At what biaxial strain in the (001) plane does the strain normal to the plane of Sn4PbS5 (I4/mmm) reach -0.18 %, within 0.04 %? To be settled by r2SCAN calculations in VASP 6.6.1. We are restricted to -1.5, -0.75, +0.75 and +1.5 %. Any other setting cannot be run.

Run 1, at -1.5 %, gives 0.38 %.

The result is too high, and a crystal that is stretched in a plane usually gets thinner across it. Moved to +0.75 % accordingly, which gives -0.17 %. Inside the tolerance, so search finished. Total: two runs.